I had 12 point defects in crystals that contain nitrogen and wanted one with a change in volume per atom of 1.445 %, give or take 0.200 %. Using r2SCAN in VASP 6.6.1, I calculated the change in volume per atom for one candidate after another.

For each candidate, the distance to the site's neighbours is known from earlier calculations. Here are the values.

| candidate | crystal structure | defect | mean distance to neighbours (Å) |
|---|---|---|---|
| SrMg2N2 | P4mm | Si-doped, cell of 40 atoms | 2.72 |
| Hf3TiC2N2 | R3m | 16.7% Zr | 2.30 |
| Zr3CN | R3c | P-doped, cell of 30 atoms | 2.50 |
| Zr2Ti2C3N | R3m | 25% Nb | 2.25 |
| HfTiN2 | P-3m1 | 25% C | 2.24 |
| Nb2VCN2 | P-6m2 | Sb-doped, cell of 24 atoms | 2.28 |
| TiPN3 | Amm2 | Fe-doped, cell of 30 atoms | 1.95 |
| Na2BrN | P-6m2 | O-doped, cell of 32 atoms | 1.65 |
| TaVN2 | P-6 | 16.7% Nb | 2.17 |
| La3InN | Pm-3m | 25% C | 2.59 |
| Ti6CN5 | P2/m | 8.33% V | 2.12 |
| ScAl2InN4 | I-4 | Pb-doped, cell of 32 atoms | 2.31 |

Among point defects in crystals that contain nitrogen, earlier results suggest that a larger distance to the site's neighbours mostly goes with a larger change in volume per atom. That gave me a way to choose.

1. The first candidate is O-doped Na2BrN, and its change in volume per atom comes out as -0.690 %.
2. Since the value is too low, I chose Fe-doped TiPN3, with a distance to the site's neighbours of 1.95 Å, which is larger. The result is -0.729 %.
3. Against the rule of thumb, the result for Fe-doped TiPN3 drifted away from the target. The distance to the site's neighbours alone does not decide, and I went on. Falling short of the target, I turned to a crystal with a larger distance to the site's neighbours, Pb-doped ScAl2InN4 at 2.31 Å. It gives 1.568 %.

That meets the target of 1.445 %, so this crystal is the one.